For 11 films that contain hydrogen, PBE calculations in CP2K 2026.2 determine the ionisation energy one crystal at a time until one matches 8.6 eV within 0.1 eV. The calculations start from structures already relaxed with PBEsol.

The following table lists the band gap for each candidate, taken from earlier calculations.

```
candidate	crystal structure	film	band gap (eV)
Si3GeH(010)	–	13 Å, H-capped, H at the surface	0.766
BaAlSiH(11-20)	P3m1	8.6 Å	0.483
AlHO2(010)	Pnma	4.3 Å	3.883
K4NiPtH4(110)	P4/mmm	8.5 Å	0.161
BaHCl(100)	P4/nmm	8.7 Å	3.592
Si4H(111)	–	13 Å, H-capped, H at the surface	1.079
KHS(010)	P2_1/m	4.9 Å	3.137
Mg2OsH6(111)	Fm-3m	15.3 Å	3.314
CaH2(010)	Pnma	3.5 Å	3.358
Na4H3F(110)	P4/mmm	9.5 Å	3.760
Rb4HCl3(110)	P4/mmm	6.5 Å	3.132
```

Among films that contain hydrogen, a larger band gap mostly goes with a higher ionisation energy, according to earlier results. The search uses this to pick candidates. For Si3GeH(010), the first candidate, the calculation yields 4.5 eV. Since the value is too low, we move to a larger band gap and calculate AlHO2(010) (3.883 eV), which yields 8.6 eV. This crystal meets the target, and the search ends.